### Selecting from crystals that contain indium by minimum direct gap

Among 11 crystals that contain indium, a crystal with a minimum direct gap of 0.404 eV, within 0.100 eV, was sought. Candidates were calculated one after another with rSCAN in VASP. The crystal structures had been relaxed with LDA before these calculations were made.

Each candidate's mean atomic mass was available in advance and is shown in the table below.

| candidate | structure | mean atomic mass (u) |
|---|---|---|
| InHO2 | Pa-3 | 37.0 |
| AlGaIn2O6 | Cm | 42.2 |
| Sc4InN5 | R-3m | 36.5 |
| InBiO4 | Cmcm | 64.6 |
| In2Cu2Se3S | C2 | 78.2 |
| InAsO4 | Cmcm | 42.3 |
| VInO4 | Cmcm | 38.3 |
| Al3GaIn2N6 | P3m1 | 38.7 |
| GaInAs2 | R3m | 83.6 |
| Li5InTeN2 | P4/mmm | 33.9 |
| ScInN2 | P4/mmm | 46.9 |

For crystals that contain indium, a higher mean atomic mass had mostly coincided with a smaller minimum direct gap in earlier results, so candidates were selected with this in mind.

The first candidate was InHO2, whose minimum direct gap came out as 2.599 eV.

As the result lay above the target, InBiO4 was taken next for its higher mean atomic mass of 64.6 u, and it gave 0.465 eV.

This crystal therefore matched the target of 0.404 eV, and the search was complete after two runs.